Runs with MACE-MPA-0 in MACE 0.3.16 are used to find the strain along [001] under uniaxial stress at which ZrO2 (Pca2_1) has a volume per atom of 11.953 Å³, to within 0.007 Å³. Calculations are available only at the following settings: 0, +0.75, +1.5 and +2.25 %.

The first run, at 0 %, gives 11.819 Å³. Because stretching a crystal usually gives it more volume, a value that is too low points the search towards +1.5 %, where the result is 11.910 Å³.

A linear estimate from the last two runs puts the target at about +2.21 %. The closest setting available is +2.25 %, and it gives 11.956 Å³. This is within the tolerance, and the search ends after three runs.